The pressure at which the volume per atom of Co3Ni5B4 (Amm2) equals 8.596 Å³, to within 0.010 Å³, is found by calculations in VASP with PBE. Runs can be carried out at 0, 2, 4, 6 and 8 GPa and at no other setting.

The search begins at 0 GPa, where the value is 8.731 Å³. The last result is too high, and pressure lowers the volume per atom. Accordingly, 4 GPa is tried next. It yields 8.600 Å³. This meets the target 8.596 Å³ within the tolerance. The search ends, having taken two runs.